**Solution: choosing the biaxial strain in the (100) plane that gives VPtSe4 (C2/m) its wanted density**

Sought is the biaxial strain in the (100) plane that brings the density of VPtSe4 (C2/m) to 7.78 g/cm³, to within 0.01 g/cm³, as calculated with PBE+D3(BJ) in VASP 6.6.1. Only the following settings are available: -2.4, -1.6, -0.8 and 0 %.

The first run, at -0.8 %, gives 7.84 g/cm³. Next step: 0 %, chosen because the value is too high and stretching a crystal usually lowers its density. This run gives 7.78 g/cm³. At 0 % the result is 7.78 g/cm³, which meets the target of 7.78 g/cm³. That took two runs in all.